# Matching a Drude plasma energy within crystals of the NiAs type

Among 11 crystals of the NiAs type, one with a Drude plasma energy of 5.732 eV (tolerance 0.070 eV) is wanted. Candidates are calculated singly with PBEsol in VASP.

Earlier calculations give the following values of Fermi velocity for the candidates.

```
candidate  mean Fermi velocity (×10⁵ m/s)
RhSn                                 7.72
CdAu                                11.26
ZrAs                                 4.19
LiAu                                 8.20
MgPb                                 8.31
RhBi                                 6.32
AlRh                                 5.10
CuS                                  4.69
GaPb                                10.19
AuSn                                11.41
CdRh                                 4.94
```

Earlier results for crystals of the NiAs type show that those with a higher Fermi velocity mostly have a higher Drude plasma energy. This guides the choice of the next candidate. We start with RhBi. Its Drude plasma energy comes out as 6.281 eV. The result is above the target. We move to a lower Fermi velocity and try CdRh (4.94 ×10⁵ m/s), which gives 6.030 eV. That is too high, so a crystal with a lower Fermi velocity comes next: ZrAs, with a Fermi velocity of 4.19 ×10⁵ m/s. It gives 3.791 eV. The last two results, on a straight line, reach the target at a Fermi velocity of about 4.84 ×10⁵ m/s. We take CuS (4.69 ×10⁵ m/s), the nearest remaining, and get 5.763 eV. After four runs, CuS reaches 5.763 eV and so matches 5.732 eV.